To find which of 10 crystals that contain germanium reaches a minimum direct gap of 0.73 eV (within 0.10 eV), I calculated candidates one after the other using LAK in VASP. Relaxation of the structures was done earlier, with PBEsol. Here are the known values of the mean atomic mass for all the candidates.

| candidate | structure | mean atomic mass (u) |
|---|---|---|
| Si5Ge7 | Cm | 54.07 |
| SiGeO4 | F-43m | 27.45 |
| SrSiGePbO6 | Pmmm | 49.15 |
| GeO2 | Ima2 | 34.88 |
| Ge3Sn3N8 | R-3m | 49.01 |
| Si3GeO8 | C2 | 23.74 |
| Rb2GeSe3 | C2/m | 80.08 |
| BaZrGe2O7 | Imma | 44.16 |
| HfGeO4 | P2_1/m | 52.52 |
| HfSiGe2O8 | P2/m | 39.99 |

To choose, I relied on what earlier results show for crystals that contain germanium: where the mean atomic mass is higher, the minimum direct gap is mostly smaller.

Starting with BaZrGe2O7, I got a minimum direct gap of 3.08 eV.

The value was above the target. Going to a higher mean atomic mass meant Si5Ge7, at 54.07 u, which gave 0.76 eV.

This one fits, and the search ended after two runs.